### Finding the strain along [001] under uniaxial stress at which TiGa5Co (P4/mmm) reaches a wanted mean nearest-neighbour distance

At which strain along [001] under uniaxial stress does the mean nearest-neighbour distance of TiGa5Co (P4/mmm) reach 2.5371 Å, within 0.0007 Å? We answer this with rev-vdW-DF2 calculations in CP2K. Runs can be performed at -2, -1, 0, +1 and +2 %, but not at any intermediate setting.

We start at 0 %, which gives 2.5311 Å.

The result so far is too low. Since stretching a crystal usually moves its atoms apart, we move to +1 %, which gives 2.5349 Å.

Fitting a straight line to the last two runs gives about +1.6 %. Running at +2 %, the nearest setting, yields 2.5386 Å.

The target of 2.5371 Å lies between the results for +1 % and +2 %, which are neighbouring settings, but neither is within the tolerance. The closest is +2 %, with 2.5386 Å. A straight line between the two results reaches the target at about +1.6 %.